We seek the strain along [111] under uniaxial stress that brings the volume per atom of HfN (rock salt) to 11.619 Å³, within 0.005 Å³, using r2SCAN calculations in the unnamed code. Runs can be made only at -0.8, 0, +0.8 and +1.6 %.

At +1.6 %, the first run gives 11.655 Å³.

Result so far: too high. Known relation: stretching a crystal usually gives it more volume. Next setting accordingly: 0 %. Value: 11.585 Å³.

The linear estimate is about +0.78 %, and the nearest setting available is +0.8 %. It gives 11.620 Å³.

This is close enough to the target, and the search ends here after three runs.